Locating a target density within crystals that contain carbon

Among 9 crystals that contain carbon, a crystal with a density of 6.90 g/cm³ (tolerance 0.30 g/cm³) is sought. Each candidate is calculated separately with SevenNet-l3i5 in SevenNet. The following table gives the mean atomic mass of every candidate, which is available in advance.

```
candidate,structure,mean atomic mass (u)
ZrTiC2,P4/nmm,40.8
TiRuCN,P3m1,43.7
Zr2CO,R-3m,52.6
HfV2CN2,P3m1,53.4
TaSiC2,P3m1,58.3
HfTiCO,R3m,63.6
Hf4W2C3N3,Pm,96.6
ZrHf4CN4,R3m,87.3
Si3CO8,P3,18.7
```

The choice is guided by earlier results for crystals that contain carbon: in these, the density is mostly higher where the mean atomic mass is higher. Candidate 1: ZrHf4CN4. Calculated density: 12.10 g/cm³. The value is too high. HfV2CN2, with its lower mean atomic mass of 53.4 u, is calculated next and yields 9.00 g/cm³. Above target. Selecting a lower mean atomic mass: ZrTiC2, mean atomic mass 40.8 u, result 5.77 g/cm³. The two most recent results, on a straight line, reach the target at a mean atomic mass of approximately 45.2 u. Calculated next: TiRuCN (43.7 u), with 7.04 g/cm³. This crystal is the one sought, and the search ends.